Exercise: adjusting the biaxial strain in the (100) plane to set the density of NiPtSiGe (Pmn2_1)

For NiPtSiGe (Pmn2_1), which biaxial strain in the (100) plane gives a density of 9.998 g/cm³, to within 0.010 g/cm³? Calculations with PBE, run in VASP 6.6.1, will tell us. The set of available settings is limited to 0, +0.8, +1.6 and +2.4 %.

The first run, at +2.4 %, gives 9.854 g/cm³.

The value so far is too low. Since stretching a crystal usually lowers its density, the next setting should be +1.6 %, which gives 9.902 g/cm³.

A straight line through the last two runs reaches the target at about 0.00 %. The nearest available setting is 0 %, which gives 10.033 g/cm³.

From a straight line through the two most recent points, the target lies near +0.43 %. At +0.8 %, the nearest available setting, the result is 9.966 g/cm³.

The target of 9.998 g/cm³ lies between the results for 0 % and +0.8 %, which are neighbouring settings, but neither result falls within the tolerance. The closer of the two is +0.8 %, with 9.966 g/cm³. A straight line between the two results would reach the target at about +0.42 %.